# The mean nearest-neighbour distance of crystals that contain aluminium and how to select by it

Which of 10 crystals that contain aluminium has a mean nearest-neighbour distance of 2.450 Å, to within 0.030 Å? We calculate the mean nearest-neighbour distance for one candidate at a time, using PBE+D3(BJ) in VASP 6.6.1. The table below gives the mean atomic mass of each candidate, which is known in advance.

| candidate | structure | mean atomic mass (u) |
|---|---|---|
| Mg3Al2N4 | C2/c | 20 |
| ScAl2BN4 | Amm2 | 21 |
| Al2Ga5InTe8 | P3m1 | 96 |
| LiAlS2 | P-4m2 | 25 |
| ScAlO3 | P3m1 | 24 |
| TaAlTe4 | P-6m2 | 120 |
| AlAgO2 | P4/mmm | 42 |
| AlInO2 | P4/mmm | 43 |
| AlInAg2Cl8 | P-1 | 53 |
| AlGaIn2Te4 | P3m1 | 105 |

Among crystals that contain aluminium, earlier results show that a higher mean atomic mass mostly goes with a larger mean nearest-neighbour distance. This trend helps us decide which candidate to try next.

First we calculate AlInO2 and obtain a mean nearest-neighbour distance of 2.069 Å. That falls short, so we pick a candidate with a higher mean atomic mass, namely Al2Ga5InTe8 (96 u), which yields 2.602 Å. This is too high, so we turn to a crystal with a lower mean atomic mass: AlInAg2Cl8, whose mean atomic mass is 53 u. It gives 2.438 Å. With this result the search ends, since the crystal matches the target of 2.450 Å.